**Tuning the mean nearest-neighbour distance of CsAuBr3 (I4/mmm) by biaxial strain in the (001) plane**

The biaxial strain in the (001) plane is sought at which the mean nearest-neighbour distance of CsAuBr3 (I4/mmm) comes to 2.7760 Å, to within 0.0006 Å. Runs use MACE-MPA-0+D3(BJ) with MACE 0.3.16. Calculations are available only at -2.4, -1.6, -0.8 and 0 %.

The search begins at 0 % with a result of 2.7837 Å.

So far the value is too high. It is known that stretching a crystal usually moves its atoms apart. Accordingly -1.6 % is tried next and yields 2.7761 Å. The result lies within the tolerance, and the search stops here.